Among 12 crystals that contain cadmium, we look for a band gap of 1.1 eV within 0.2 eV. Candidates are run one after another, with HSE06@PBE in GPAW 26.7.0. The structures were relaxed beforehand with PBE. We already have the mean atomic mass for each crystal, listed below.

| candidate | structure | mean atomic mass (u) |
|---|---|---|
| CdPdO2 | Pmna | 62.7 |
| Mg2CdO3 | P-3m1 | 34.8 |
| Li4ZnCd3P4 | P-43m | 46.2 |
| CdF2 | rutile | 50.1 |
| ZnCdC2O6 | R-3 | 29.8 |
| Mg6ZnCdO8 | P4/mmm | 28.2 |
| MgCd3O4 | P-43m | 53.2 |
| MgZn2Cd3Hg2Te8 | C2 | 119.6 |
| Cd4TeSe2S | Cm | 95.9 |
| ZnCdF4 | I4_1/a | 42.3 |
| ZnCdF4 | I4_1/amd | 42.3 |
| Mg2ZnCdTe4 | Pm | 92.1 |

For crystals that contain cadmium, those with a higher mean atomic mass mostly have a smaller band gap. We use this to choose the next candidate.

We calculate CdF2 first and get 4.8 eV.

Since the result is too high, the next candidate has a higher mean atomic mass: MgZn2Cd3Hg2Te8, at 119.6 u, giving 1.2 eV.

The result meets the target of 1.1 eV, so this is our crystal.